Here 12 bismuth-doped crystals that contain sulfur are screened for a maximum gap near the Fermi level of 0.8 eV, with a tolerance of 0.1 eV, by calculating one candidate after the other with rVV10 in the unnamed code. The table below lists the distance to the site's neighbours for each candidate, taken from earlier calculations.

```
candidate  crystal structure                      defect  mean distance to neighbours (Å)
Ga3Se2S                 P3m1  Bi-doped, cell of 36 atoms                            2.707
GeS                     Pnma  Bi-doped, cell of 32 atoms                            2.759
WMo3S8                 P-6m2  Bi-doped, cell of 36 atoms                            2.948
GeSb2Te3S                R3m  Bi-doped, cell of 28 atoms                            3.036
Ge4SnTe4S                R3m  Bi-doped, cell of 30 atoms                            2.883
W3MoS8                 P-6m2  Bi-doped, cell of 36 atoms                            2.942
SiS2                    Ibam  Bi-doped, cell of 48 atoms                            2.695
GaS                 P6_3/mmc  Bi-doped, cell of 32 atoms                            2.778
Ge4TeSeS2                 Pm  Bi-doped, cell of 32 atoms                            2.862
WMoSe2S2                P3m1  Bi-doped, cell of 36 atoms                            2.920
As2S3                 P2_1/c  Bi-doped, cell of 40 atoms                            2.642
PdGeS3                  C2/m  Bi-doped, cell of 30 atoms                            2.665
```

The choice of candidates is guided by earlier results for bismuth-doped crystals that contain sulfur, in which a larger distance to the site's neighbours has mostly gone together with a smaller maximum gap near the Fermi level.

First up is Bi-doped GaS, with a result of 0.6 eV. As the result lies below the target, the search continues with Bi-doped GeS, where the distance to the site's neighbours is smaller at 2.759 Å, and obtains 0.8 eV. That matches the target of 0.8 eV, and the search ends after two runs.